**Matching a change in volume per atom within point defects in crystals that contain germanium**

The goal is to find, among 11 point defects in crystals that contain germanium, one with a change in volume per atom of −0.84 % ± 0.20 %. Each candidate is calculated with GFN1-xTB in tblite.

Earlier calculations give the following values of distance to the site's neighbours for the candidates.

```
candidate  crystal structure                      defect  mean distance to neighbours (Å)
Si2Ge3Sn               I-4m2  In-doped, cell of 30 atoms                            2.681
Si4Ge3Sn                P3m1                      25% Al                            2.521
Si4Ge7Sn3                R3m                     14.3% C                            2.245
Si5Ge7                  P3m1  Al-doped, cell of 36 atoms                            2.504
Ge3C                      Cm                    11.1% Al                            2.115
SiGe                wurtzite   P-doped, cell of 48 atoms                            2.402
Ge4Sn                   Imm2                    12.5% As                            2.460
SiGe2Sn3                P3m1  Al-doped, cell of 24 atoms                            2.476
Co8Si7Ge                  R3                    6.25% Ru                            2.646
Si7Ge3                    Cm  Bi-doped, cell of 30 atoms                            2.686
Si3Ge5Sn2               Imm2  Sb-doped, cell of 30 atoms                            2.634
```

Earlier results for point defects in crystals that contain germanium show that those with a larger distance to the site's neighbours mostly have a larger change in volume per atom. This guides the choice of the next candidate. The search begins with In-doped Si2Ge3Sn, whose change in volume per atom is −0.56 %. Above the target, so the search turns to a smaller distance to the site's neighbours. Co8Si7Ge with 6.25% Ru, at 2.646 Å, yields 1.70 %. Contrary to the rule of thumb, Co8Si7Ge with 6.25% Ru moved the result away from the target. The distance to the site's neighbours alone does not decide. Since the value is too high, we choose Al-doped Si5Ge7, whose distance to the site's neighbours is smaller at 2.504 Å. The result is 0.55 %. Since the value is too high, we choose P-doped SiGe, whose distance to the site's neighbours is smaller at 2.402 Å. The result is −0.93 %. This crystal matches the target of −0.84 %, and the search ends after four runs.